Here we have 15 crystals that contain nickel. We want one whose longitudinal speed of sound is 4.560 km/s, give or take 0.050 km/s. The runs use EAM in LAMMPS 22 Jul 2025, one candidate at a time.

The table gives the known mean atomic mass of each candidate.

<table>
<tr><th>candidate</th><th>structure</th><th>mean atomic mass (u)</th></tr>
<tr><td>Ni3Au</td><td>Imm2</td><td>93</td></tr>
<tr><td>Fe4NiPd2Pt</td><td>C2/m</td><td>86</td></tr>
<tr><td>Fe5Ni2</td><td>C2/m</td><td>57</td></tr>
<tr><td>Fe2NiPt</td><td>R-3m</td><td>91</td></tr>
<tr><td>Fe2NiPt</td><td>P4/mmm</td><td>91</td></tr>
<tr><td>Ni3Pd</td><td>C2/m</td><td>71</td></tr>
<tr><td>Co2Ni2Cu3Pd</td><td>Pmm2</td><td>67</td></tr>
<tr><td>NiPd</td><td>C2/m</td><td>83</td></tr>
<tr><td>Co2Ni9Pt</td><td>P-3m1</td><td>70</td></tr>
<tr><td>Co5NiPt2</td><td>Immm</td><td>93</td></tr>
<tr><td>Fe8Ni3Cu</td><td>P-3m1</td><td>57</td></tr>
<tr><td>Fe2Ni2Mo</td><td>C2/m</td><td>65</td></tr>
<tr><td>Co4NiCu</td><td>Cm</td><td>60</td></tr>
<tr><td>Fe3Co4Ni5</td><td>Pmm2</td><td>58</td></tr>
<tr><td>AlFeNi6</td><td>P4/mmm</td><td>54</td></tr>
</table>

Earlier results for crystals that contain nickel show a pattern. Those with a higher mean atomic mass mostly have a lower longitudinal speed of sound. We use this to choose the next candidate. We start with Fe2NiPt (R-3m). The result is 4.124 km/s. This lies below the target. So we move to a lower mean atomic mass. Ni3Pd has 71 u and gives 4.913 km/s. A linear estimate through the two most recent results gives a mean atomic mass of about 80 u. Of the candidates still available, NiPd lies nearest at 83 u, and its result is 4.528 km/s. This crystal meets the target of 4.560 km/s. The search ends after three runs.